The task: find the share of Te replaced by Se at which Te (P3_221) has a maximum zone-centre vibration frequency of 163.3 cm⁻¹, to within 4.0 cm⁻¹. We compute with PBE+D3 in CP2K. Runs are possible at 0, 33.3, 66.7, 83.3 and 100 %, and at no other setting.

We start at 0 % and obtain 149.5 cm⁻¹. We start at the end of the available settings, and the value comes out too low. The remaining settings all lie on one side, so we take 66.7 % next and find 190.8 cm⁻¹. The last two runs, joined by a straight line, reach the target near 22 %. The run at 33.3 %, the nearest setting, returns 165.9 cm⁻¹. That is close enough to the target 163.3 cm⁻¹, and the search ends. It takes three runs in total.

All runs from the steps above appear below, in the order of calculation.

| share replaced (%) | max. vibration at Γ (cm⁻¹) |
|---|---|
| 0 | 149.5 |
| 66.7 | 190.8 |
| 33.3 | 165.9 |